# Picking, from crystals with the Heusler structure that contain ruthenium, a crystal with a chosen lattice parameter a

Among 8 crystals with the Heusler structure that contain ruthenium, we search for one with a lattice parameter a of 6.56 Å within 0.01 Å, calculating each candidate separately with PBE in CP2K 2026.2. We start from the mean atomic mass, which is known for all candidates:

| candidate | mean atomic mass (u) |
|---|---|
| LiIn2Ru | 84 |
| Al2NiRu | 53 |
| TiVRu2 | 75 |
| AlRu2Mo | 81 |
| LiZn2Ru | 60 |
| TaZn2Ru | 103 |
| MnRu2Si | 71 |
| Zn2RhRu | 84 |

Earlier results for crystals with the Heusler structure that contain ruthenium show that those with a higher mean atomic mass mostly have a larger lattice parameter a. This guides the choice of the next candidate.

Starting with LiZn2Ru, the calculation gives a lattice parameter a of 6.04 Å. Too low, then. Next is LiIn2Ru, whose mean atomic mass of 84 u is higher, and it yields 6.56 Å. With this crystal the search ends after two runs.